## Which of the films with (110) faces that contain sulfur has the wanted ionisation energy

Goal: an ionisation energy of 5.398 eV, within 0.090 eV, among 10 films with (110) faces that contain sulfur. The ionisation energy comes from LDA calculations in GPAW, one candidate at a time.

Earlier calculations already give the band gap for every candidate. These values are collected in the following table.

| candidate | crystal structure | film | band gap (eV) |
|---|---|---|---|
| AgGaS2(110) | I-42d | 5.9 Å | 1.64 |
| Si4SO7(110) | – | 12 Å, S at the surface | 2.97 |
| SnS2(110) | I-42d | 5.7 Å | 1.68 |
| Cd2SeS(110) | P4/mmm | 5.5 Å | 0.53 |
| SiS2(110) | I-42d | 5.7 Å | 2.04 |
| Ga2S3(110) | Imm2 | 13.7 Å | 2.14 |
| Na2S(110) | antifluorite | 20.3 Å | 2.24 |
| BaS(110) | rock salt | 13.3 Å | 1.63 |
| ZrSnS4(110) | Imma | 5.1 Å | 0.86 |
| Pb2SeS(110) | P4/mmm | 8.9 Å | 0.52 |

For films with (110) faces that contain sulfur, earlier results suggest that a larger band gap mostly goes with a higher ionisation energy, and the choice of candidates follows this.

ZrSnS4(110) is calculated first and gives 6.161 eV.

That is too high, so the next candidate should have a smaller band gap: Pb2SeS(110), with 0.52 eV. It gives 4.482 eV.

The last two results, on a straight line, call for a band gap near 0.71 eV. Cd2SeS(110) comes closest with 0.53 eV and gives 5.429 eV.

With this, the crystal that meets the target of 5.398 eV is found, and the search ends.